### Adjusting biaxial strain in the (0001) plane to reach a chosen density for GaIn2SbAs2 (P-3m1)

Runs with PBE in the unnamed code are used to pin down the biaxial strain in the (0001) plane at which the density of GaIn2SbAs2 (P-3m1) equals 6.705 g/cm³, to within 0.006 g/cm³. Runs can only be done at -2.4, -1.6, -0.8 and 0 %. Nothing in between is available.

At -1.6 % the calculation returns 6.662 g/cm³. Current result too low. Physically, stretching a crystal usually lowers its density. That points towards -2.4 %, which returns 6.702 g/cm³. That is near enough to 6.705 g/cm³. Search finished after two runs.